The aim is to find the pressure at which Si2SnO6 (C222) has a volume per atom of 16.593 Å³, within 0.080 Å³. The volume per atom is calculated with SevenNet-l3i5 in SevenNet. For this search, runs are limited to 0, 2.5, 5 and 7.5 GPa.

The first run, at 5 GPa, gives 15.503 Å³. 2.5 GPa is chosen next because the value so far is too low and pressure lowers the volume per atom. It gives 16.031 Å³. A straight line through the two latest results gives about -0.2 GPa. The nearest setting that can be used is 0 GPa. It gives 16.550 Å³. Result 16.550 Å³ at 0 GPa satisfies the target. The search ends after three runs.